## Search for the biaxial strain in its plane at which GaTe (single layer) reaches a set band gap

Aim: the biaxial strain in its plane that brings the band gap of GaTe (single layer) to 1.40 eV, within 0.01 eV. Method: PBEsol in GPAW. I can run the calculations only at the following settings: -1, 0, +1 and +2 %.

I begin with a run at -1 % and obtain 1.57 eV. +1 % is my second choice: the first run sat at one end of the available settings and returned a value that was too high, so the remaining options all lie on one side. The run with +1 % gives 1.46 eV. The linear estimate from the last two runs is about +2.1 %. The closest setting is +2 %. It gives 1.39 eV. This is close enough to 1.40 eV, so no further run is needed.

I list the complete sequence of runs below, in the order in which I performed them.

```
strain (%)  band gap (eV)
-1                   1.57
1                    1.46
2                    1.39
```